The aim was a change in volume per atom of −4.8 % for Sc2GeTe2Se2 (I-4m2), to within 0.2 %, by adjusting the pressure. The calculations used MACE-MPA-0 in MACE. No settings other than 1, 2, 3 and 4 GPa can be used for the runs.

At 4 GPa, the calculation gives −6.3 %.

An extreme setting was used first, and the value it produced is too low. The remaining options are all on one side, so the next run is at 2 GPa, with the result −3.4 %.

A straight line through the last two runs reaches the target at about 3.0 GPa. The nearest available setting is 3 GPa, which gave −4.9 %.

This agrees with −4.8 % within the tolerance, so no further runs are needed.